At which biaxial strain in the (0001) plane does the density of AlTlSeS (R3m) reach 6.05 g/cm³, within 0.01 g/cm³? Calculations with PET-OMat-S in UPET 0.3.1 answer this. We can run the calculation at 0, +0.75, +1.5 and +2.25 % only.

Start at +1.5 %. The result is 6.10 g/cm³.

The result is too high. Recall that stretching a crystal usually lowers its density. We therefore try +2.25 % and get 6.04 g/cm³.

The result is close enough to 6.05 g/cm³. The search ends after two runs.